The aim is to find the biaxial strain in the (001) plane at which the minimum direct gap of SnPS3 (P2_1/c) reaches 1.855 eV, to within 0.004 eV. This is determined from calculations with PBE in VASP. Calculations are available only at -0.75, 0, +0.75 and +1.5 %.

The initial calculation, at 0 %, returns 1.889 eV. This lies above the target. To establish the direction, a second run is carried out at -0.75 %, which gives 1.857 eV. That is close enough to the target of 1.855 eV, and the search stops after two runs.